### Share of Si replaced by Ge as a handle on the lattice parameter b of AlCo2Si2 (P-3m1)

Here's the question: at which share of Si replaced by Ge does the lattice parameter b of AlCo2Si2 (P-3m1) reach 4.02 Å, to within 0.01 Å? We answer it with r2SCAN calculations in VASP 6.6.1. Here the choice is fixed in advance: a run is possible at 0, 25, 50, 75 and 100 % and at no other setting.

First we try 25 %, which gives 3.92 Å. Lower than we want. A single run can't show the direction, so we take 0 % next and get 3.89 Å.

We stepped away from the target there. On the other side, at 50 %, the result is 3.95 Å. Still short of the target after that step, so the next run goes further, to 100 %. It gives 4.02 Å. That is within the tolerance, so we stop.